At which thickness of a film with (110) faces does the mean nearest-neighbour distance of InP (zinc blende) reach 2.4810 Å, within 0.0020 Å? Calculations with PBEsol in Quantum ESPRESSO answer this. The calculations are limited to 4.2, 8.3, 12.5 and 16.6 Å.

Starting at 8.3 Å, we obtain 2.5211 Å.

The value is too high. With only one point, the direction is unclear, so we try 4.2 Å, which gives 2.4808 Å. This lies close enough to the target of 2.4810 Å, and the search is complete after two runs.